I want to find the biaxial strain in the (0001) plane at which PtRh2Ru3 (P3m1) has a volume per atom of 13.65 Å³, to within 0.03 Å³. The runs use PET-OMat-S in UPET. The setup allows runs at -3, -2, -1 and 0 %, with no settings in between or beyond these.

Starting at 0 %, the calculation gives 14.20 Å³. The value so far is too high. Since stretching a crystal usually gives it more volume, the next run moves to -2 %, which gives 13.84 Å³. A linear estimate from the last two points puts the target near -3.1 %. I run at -3 %, the closest setting, and get 13.66 Å³. The target of 13.65 Å³ is now met within the tolerance, so the search ends after three runs.